## Search among films that contain silicon for a target work function

Here, 14 films that contain silicon are candidates, and the task is to find one whose work function is 4.304 eV, within 0.040 eV. Work function is calculated for each in turn with PBE in VASP. For the candidates, earlier calculations provide the mean nearest-neighbour distance listed here.

```
candidate        crystal structure                     film  mean nearest-neighbour distance (Å)
ScTaRu2Si2(100)             Pmn2_1                    6.0 Å                                 2.47
TaMnSi4(100)                  C2/m                    7.8 Å                                 2.46
NiRuSi4(101)                P4/mmm                    6.4 Å                                 2.33
LaPd2Si2(100)               I4/mmm                    4.3 Å                                 2.53
Pt2Si3(0001)              P6_3/mmc                    6.0 Å                                 2.42
AlW2Si3(110)                  P4mm                    4.6 Å                                 2.56
TiVSi4(110)                   F222                    8.1 Å                                 2.47
MgNi4HgSi2(110)                  –   8 Å, Mg at the surface                                 2.41
SrCdSi3(100)                  I4mm                    7.0 Å                                 2.67
PdPtSi2(010)                Pmc2_1                   18.2 Å                                 2.43
Pt2SiGe(010)                P2_1/m                    7.4 Å                                 2.42
CoNi2Si6(100)               I4/mmm                    7.6 Å                                 2.32
HfSiTe(100)                 P4/nmm                    5.5 Å                                 2.70
HfTi2TaSi4(010)                  –  10 Å, Ta at the surface                                 2.50
```

The choice is guided by earlier results for films that contain silicon: those with a larger mean nearest-neighbour distance mostly have a smaller work function.

1. Pt2SiGe(010) is the first candidate. Its work function is 4.701 eV.
2. LaPd2Si2(100) follows, as its mean nearest-neighbour distance of 2.53 Å is larger and the last result was too high. The result is 3.938 eV.
3. Too low. Next comes PdPtSi2(010), whose mean nearest-neighbour distance is smaller at 2.43 Å, and it gives 4.775 eV.
4. Drawing a straight line through the last two results points to a mean nearest-neighbour distance of about 2.49 Å. HfTi2TaSi4(010), with 2.50 Å, is nearest among those left and gives 4.275 eV.

The search is complete, since this crystal's result is within the tolerance.